## Screening crystals of space group Imm2 by maximum zone-centre phonon frequency without LO shift

Among 10 crystals of space group Imm2, one with a maximum zone-centre phonon frequency without LO shift of 846 cm⁻¹, within 10 cm⁻¹, was sought. Candidates were calculated one after another with PBEsol in GPAW 26.7.0.

For reference, the candidates' bulk moduli from earlier calculations were as follows.

| candidate | bulk modulus (GPa) |
|---|---|
| AlGaInAs3 | 66.20 |
| Cd5TeSe2S2 | 51.16 |
| In5SbAs4 | 53.68 |
| Si2GeSnC2 | 120.72 |
| Zn3Te2Se | 55.09 |
| Si3GeSn2 | 67.88 |
| Al3In2P5 | 78.99 |
| Si5Ge | 89.79 |
| AlGa2As3 | 71.42 |
| Cd3Te2Se | 45.38 |

Earlier data on crystals of space group Imm2 linked a higher bulk modulus with a higher maximum zone-centre phonon frequency without LO shift in most cases. This relation, limited to crystals of space group Imm2, directed the search. First, Cd3Te2Se was calculated. Its maximum zone-centre phonon frequency without LO shift came out as 181 cm⁻¹. Too low. A higher bulk modulus was sought, and Si2GeSnC2, at 120.72 GPa, gave 845 cm⁻¹. This crystal met the target, so the search stopped here.